This page records a search among 11 crystals that contain iron for a mean nearest-neighbour distance of 2.6272 Å (tolerance 0.0300 Å). Calculations were done one by one with SevenNet-0 in SevenNet 0.13.0. I had the mean atomic mass for every candidate beforehand. Here it is:

```
candidate	mean atomic mass (u)
FeNiPdPt (Pmmm)	104
BaHfFe2Si2 (P4mm)	81
Ti2GaFe3 (P6_3/mmc)	55
Fe3Sn (Fm-3m)	72
FeCo9 (P-6m2)	59
Fe2Co2NiPt (P4mm)	81
LaFe2P2 (I4/mmm)	63
LiFeF4 (I4_1/amd)	23
Fe3Si (Cu3Au type)	49
Fe2CoNiB4 (Pm)	34
Fe2TeSO8F2 (C2)	31
```

In earlier results for crystals that contain iron, the mean nearest-neighbour distance is mostly larger when the mean atomic mass is higher. This trend guides the choice.

The first candidate is BaHfFe2Si2, and its mean nearest-neighbour distance comes out as 2.5433 Å. Below the target, so I went to a higher mean atomic mass. FeNiPdPt (104 u) gives 2.6424 Å. That matches the target of 2.6272 Å within the tolerance, so this crystal is the one, found after two runs.